Adjustment of share of Ca replaced by Zn to meet a volume per atom specification for CaTe (NiAs type)

Target: a volume per atom of 22.8 Å³ for CaTe (NiAs type), within 0.5 Å³. The setting varied is share of Ca replaced by Zn, and the volume per atom is calculated with TM using VASP 6.6.1. Runs are available only at 0, 50, 83.3 and 100 %.

The first run, at 83.3 %, gives 24.2 Å³. That is too high, and one run does not show which way to go. A second run at 0 % gives 32.1 Å³. Drawing a straight line through the last two results puts the target near 98 %. At 100 %, the nearest setting available, the result is 22.8 Å³. This lies within tolerance of the target of 22.8 Å³, and the search ends after three runs.